Which share of N replaced by O gives VN (NiAs type) the lattice parameter c we want?

Calculations with PET-MAD-S 1.6, run in UPET, are used here to find the share of N replaced by O that brings the lattice parameter c of VN (NiAs type) to 5.20 Å within 0.01 Å. The search is confined to 0, 5.56, 12.5 and 25 %, as these are the only settings at which runs can be made.

A first calculation is made at 0 %. It returns 5.12 Å.

A shortfall at the very edge of the range tells us where not to look. The search therefore continues on the one remaining side with 12.5 %, which returns 5.16 Å.

Drawing a straight line through the last two results points to roughly 25.0 %. The closest setting on offer, 25 %, yields 5.20 Å.

Close enough: the search is complete.